Goal: a band gap of 0.575 eV, to within 0.060 eV. The candidates are 9 crystals of space group R3m. HSE06+D3(BJ) calculations in VASP are run for one at a time. Before these calculations, the crystal structures had been relaxed with another method, PBE. Each candidate comes with a known mean atomic mass:

```
candidate    mean atomic mass (u)
In2SbAs                    106.58
Si4SnC5                     29.11
Al2Ga2InAs5                 68.28
AlInAsP                     61.92
Al3InSb3As                  79.50
CdHgTeSe                   129.89
Zn4SeS3                     54.58
RbK3SeS4                    45.55
AlIn3As4                    83.89
```

We can use a trend here. Earlier results for crystals of space group R3m show that the band gap is mostly smaller where the mean atomic mass is higher. This points to the next candidate.

For AlInAsP, the first candidate, the calculation gives 1.387 eV. Above target, so the search turns to a higher mean atomic mass. AlIn3As4 has 83.89 u and gives 0.591 eV. Close enough. This is the crystal with a result near 0.575 eV, and no more candidates are needed.